To find the thickness of a film with (010) faces at which the density of states near the Fermi level of NiPdSi (Amm2) comes to 0.347 states/eV per atom (within 0.005 states/eV per atom), I ran PBEsol calculations in the unnamed code. The available runs are at 5.6, 11.2, 16.9 and 22.5 Å, and computing at any other setting was not possible.

I began at 16.9 Å and got 0.315 states/eV per atom. The result falls short, but one point can't tell which way to move. At 22.5 Å, the second run gives 0.299 states/eV per atom.

Wrong direction. Going to the other side, at 11.2 Å, gives 0.346 states/eV per atom. That matches 0.347 states/eV per atom within tolerance, so the search is done.